Setting the band gap of Mg2Al3InO8 (R-3m) by varying the biaxial strain in the (10-10) plane

Calculations with PBEsol in VASP 6.6.1 are used to find the biaxial strain in the (10-10) plane at which the band gap of Mg2Al3InO8 (R-3m) equals 3.56 eV within 0.01 eV. The choice is limited to -4.5, -3, -1.5 and 0 %, since calculations are possible at these settings and at no others.

Starting at 0 %, the result is 3.47 eV.
The search began at the limit of the available settings, and the result there was too low. With only one direction left open, the next run took −3 % and returned 3.63 eV.
By a straight line through the last two runs, the target lies at about −1.7 %. Taking the nearest setting, −1.5 %, the result is 3.56 eV.
This is within the tolerance. The search is complete after three runs.